We determine the biaxial strain in the (0001) plane at which NiS (NiAs type) has a Fermi velocity of 3.53 ×10⁵ m/s. The tolerance is 0.01 ×10⁵ m/s. Calculations use rSCAN as implemented in VASP. Calculations are available only at -1, 0, +1 and +2 %.

The initial setting is 0 %. It yields 3.50 ×10⁵ m/s. This value is too low. One run does not show the direction, so we try +1 %. It gives 3.53 ×10⁵ m/s. It matches 3.53 ×10⁵ m/s within the tolerance. The search ends after two runs.